**Target minimum direct gap for Y2HfGeO7 (Cm) and the pressure that gets there**

For Y2HfGeO7 (Cm), at which pressure does the minimum direct gap come to 2.37 eV within 0.01 eV? This is settled by LDA calculations in VASP. These runs used structures relaxed previously with r2SCAN. For reference, the available settings are 0, 2.5, 5, 7.5 and 10 GPa, and no others.

At 0 GPa the calculation returns 2.32 eV. Value too low on the first run, at the limit of the range. With only one side left to try, 2.5 GPa is the obvious next step. It returns 2.37 eV. This meets the target of 2.37 eV to within the tolerance, and the search ends.